Target: a density of states near the Fermi level of 0.28 states/eV per atom, within 0.01 states/eV per atom, among 8 crystals that contain silver. Method: PW91 in GPAW 26.7.0, one candidate per run. The geometries come from a prior relaxation with r2SCAN, a method other than the one used for the properties.

Known values of the mean atomic mass for the candidates are as follows.

| candidate | mean atomic mass (u) |
|---|---|
| AlAg (Cmmm) | 67.43 |
| Al2CuAg (Pmm2) | 56.34 |
| CaAg (Cmcm) | 73.97 |
| YAg (Cmcm) | 98.39 |
| Ag2PbPBr (Cmmm) | 106.76 |
| AlAg (R-3m) | 67.43 |
| MgAg (Cmcm) | 66.09 |
| LiAg (Cmcm) | 57.41 |

In earlier results for crystals that contain silver, those with a higher mean atomic mass mostly also had a higher density of states near the Fermi level. This trend is used to decide which candidate to try next.

We start with YAg. Its density of states near the Fermi level comes out as 0.88 states/eV per atom. The value is too high. We move to a lower mean atomic mass and take Al2CuAg (56.34 u), which gives 0.24 states/eV per atom. A straight line through the last two results puts the target at a mean atomic mass of about 58.97 u. Of the remaining candidates, LiAg comes nearest (57.41 u), and it gives 0.28 states/eV per atom. That is within the tolerance, so this is the crystal the search was meant to find.